Co2PtIr (C2/m): finding the biaxial strain in the (001) plane that gives the wanted maximum atomic spin moment

We calculate the maximum atomic spin moment of Co2PtIr (C2/m) with PBEsol in GPAW 26.7.0 at several values of the biaxial strain in the (001) plane, and stop when it reaches 1.708 μB within 0.006 μB. We restrict the search to -1, 0, +1 and +2 %, since the setup allows runs at these settings only.

Our first run uses +2 % and returns 1.831 μB. At the outermost setting the first run gives a value that is too high. The remaining candidates all lie on one side, and the next run, with 0 %, gives 1.753 μB.

A linear estimate from the last two runs puts the target near -1.2 %. We run the nearest available setting, -1 %, and get 1.710 μB. This lies within the tolerance, and the search closes after three runs.